Calculations with PBEsol, run in VASP 6.6.1, are used here to find the strain along [11-20] under uniaxial stress that brings the maximum zone-centre phonon frequency without LO shift of LiGaO2 (R-3m) to 570 cm⁻¹ within 1 cm⁻¹. The search is confined to -1.2, 0, +1.2 and +2.4 %, as these are the only settings at which runs can be made.

The first run, at +2.4 %, gives 559 cm⁻¹. A shortfall at the very edge of the range tells us where not to look. The search therefore continues on the one remaining side with 0 %, which returns 565 cm⁻¹. Going by a straight line through the last two runs, the target should be near -2.0 %. The nearest setting, -1.2 %, produces 569 cm⁻¹. Close enough: the search is complete.